## Worked example: the thickness of a film with (11-20) faces at which Cd2TeSe (P3m1) reaches a given electron affinity

At what thickness of a film with (11-20) faces does the electron affinity of Cd2TeSe (P3m1) reach 4.193 eV, to within 0.020 eV? We answer this with calculations using PBE in Quantum ESPRESSO 7.5. It should be borne in mind that the atomic positions and cell shapes come from a prior relaxation with PBEsol. We are restricted to the settings 6.7, 8.9, 11.1 and 13.3 Å, since runs are possible at these and at no others.

A first calculation at 11.1 Å yields 4.089 eV. This is too low, and a single run cannot tell us which way to go, so a second run is made at 6.7 Å. It gives 3.822 eV. This was a step in the wrong direction. A run at 13.3 Å, on the other side, returns 4.196 eV. That result is close enough to the target of 4.193 eV, and the search ends after three runs.

Below, the runs just described are set out in the order in which they were carried out.

| thickness (Å) | electron affinity (eV) |
|---|---|
| 11.1 | 4.089 |
| 6.7 | 3.822 |
| 13.3 | 4.196 |